Picking one of the crystals of four elements by its band gap

Here we search 9 crystals of four elements for a band gap of 2.70 eV. The tolerance is 0.10 eV. We calculate one candidate after the other with PBEsol in VASP 6.6.1. First, the formation energy of every candidate. Earlier calculations give these values:

<table>
<tr><th>candidate</th><th>formation energy (eV/atom)</th></tr>
<tr><td>Li2AlGaO4 (C2/m)</td><td>-2.4462</td></tr>
<tr><td>Y3AlGaN5 (Cm)</td><td>-1.2842</td></tr>
<tr><td>KVCu3S4 (P-43m)</td><td>-0.5917</td></tr>
<tr><td>Ba2SrWO6 (R-3)</td><td>-2.8517</td></tr>
<tr><td>LuScC3N6 (Cm)</td><td>-0.7881</td></tr>
<tr><td>BaReBiSb (I4/mmm)</td><td>-0.0098</td></tr>
<tr><td>TaPb2BiO6 (I4/m)</td><td>-1.7792</td></tr>
<tr><td>Ta2W3CN4 (Amm2)</td><td>-0.6903</td></tr>
<tr><td>Cd2Pb2Sb3P (C2)</td><td>0.1274</td></tr>
</table>

Earlier results give us a rule of thumb for crystals of four elements. When the formation energy is higher, the band gap is mostly smaller. This guides which candidate we try. First up is Li2AlGaO4, with a band gap of 4.74 eV. This is too high, so we go to a crystal with a higher formation energy. That is Ta2W3CN4, with -0.6903 eV/atom. Its result is 0.00 eV. Using a straight line through the last two results, we aim for a formation energy near -1.6905 eV/atom. The best match left is TaPb2BiO6, at -1.7792 eV/atom. It gives 1.27 eV. So far the results point to a window. The wanted crystal should have its formation energy between -2.4462 eV/atom and -1.7792 eV/atom. That follows from the data and from the rule we searched by. But no untried candidate sits in that window, so the search closes empty. Closest so far: TaPb2BiO6, with 1.27 eV.